Adjusting the pressure to set the band gap of CsNaPb2Br6 (P4/mmm)

In this section, the pressure was sought at which the band gap of CsNaPb2Br6 (P4/mmm) reached 1.260 eV to within 0.004 eV. The runs were made with PBEsol in Quantum ESPRESSO 7.5. Only the settings 0, 1, 2 and 3 GPa were open to calculation.

The search began at 0 GPa, where the value came out at 1.474 eV. The first run used the extreme setting at one end of the available range, and its value was already too high. Only settings on one side of it could therefore bring the value down, and the next run used 2 GPa, which gave 1.273 eV. Since the last step had moved toward the target without reaching it, the search went on to 3 GPa. This gave 1.262 eV. This result met the target of 1.260 eV within the tolerance, which ended the search after three runs.